**Candidates for a given density from crystals of space group R-3m that contain sulfur**

This search covers 14 crystals of space group R-3m that contain sulfur. The target is a density of 7.54 g/cm³, within 0.20 g/cm³. PBE calculations in the unnamed plane-wave code are run for one candidate at a time.

Below, the candidates are listed with their known mean atomic mass.

```
candidate  mean atomic mass (u)
Au2S3                      98.0
Sb5S2                      96.1
NaReS2                     68.3
GaBi2Sb3S                 126.4
Pb3S2                     137.1
Tl3S2                     135.5
Sn3S5                      64.6
HfSn3S8                    65.9
Be2S5                      25.5
Zn2S3                      45.4
Mg2SO                      24.2
Hf3SnS4                    97.8
Ge3Te2S                    84.2
Ba2SeS                     96.4
```

The choice of candidates follows a trend seen in earlier results for crystals of space group R-3m that contain sulfur. In these, a higher mean atomic mass usually comes with a higher density. The search begins with Ge3Te2S, which gives a density of 5.66 g/cm³. The target is higher than this result. A candidate with a higher mean atomic mass is therefore chosen. GaBi2Sb3S, at 126.4 u, gives 7.61 g/cm³. This crystal fulfils the target of 7.54 g/cm³. The search is complete.